I looked for the biaxial strain in the (0001) plane at which the band gap of Si5SnC6 (P3m1) hits 0.903 eV (tolerance 0.030 eV), using PBE+D3 in CP2K. Relaxation was done separately, with PBE. Runs are only available at -2.4, -1.2, 0, +1.2 and +2.4 %.

Starting at 0 %: 1.122 eV. That is too high, and one run doesn't tell which way to go, so I tried +1.2 %: 1.249 eV. A straight line through the last two runs reaches the target at about -2.1 %. The nearest available setting is -2.4 %, which gives 0.683 eV. A linear estimate from the last two runs points to about -1.0 %, so I ran the nearest setting, -1.2 %: 0.917 eV. Close enough to 0.903 eV, so that ends the search after four runs.